Which of 13 crystals that contain copper has a formation energy of 0.213 eV/atom within 0.050 eV/atom is determined by PBE calculations in SIESTA, one candidate at a time. Each candidate's mean atomic mass is already available, as listed below.

| candidate | structure | mean atomic mass (u) |
|---|---|---|
| Al2Cu5Rh | R-3m | 59.33 |
| AlCuAg | R3m | 66.13 |
| Cu2PtRh | I-4m2 | 106.27 |
| Al4NiCuPt2 | Amm2 | 77.54 |
| CuSiO3 | Pmn2_1 | 27.93 |
| HfCu | WC type | 121.02 |
| Cu3Pt | Cu3Au type | 96.43 |
| Mg4CuSe5 | I4/mmm | 55.56 |
| ZnCu4HgSi2Se8 | C2 | 75.51 |
| Cu2BrF | Pmmn | 56.50 |
| CuAg2Sn | P-6m2 | 99.50 |
| Al2Cu | P4/mmm | 39.17 |
| MnCu3Sb2 | P4mm | 81.52 |

Earlier results for crystals that contain copper show that those with a higher mean atomic mass mostly have a higher formation energy, which guides the choice. MnCu3Sb2 comes first and gives 0.103 eV/atom. The value is below the target. A candidate with a higher mean atomic mass, Cu3Pt at 96.43 u, gives −0.122 eV/atom. With Cu3Pt, the result moved away from the target despite its mean atomic mass. The mean atomic mass is thus only a partial guide, and the search proceeds. To raise the result, HfCu is chosen for its higher mean atomic mass of 121.02 u. It gives 0.199 eV/atom. This crystal satisfies the target within tolerance and is the one sought.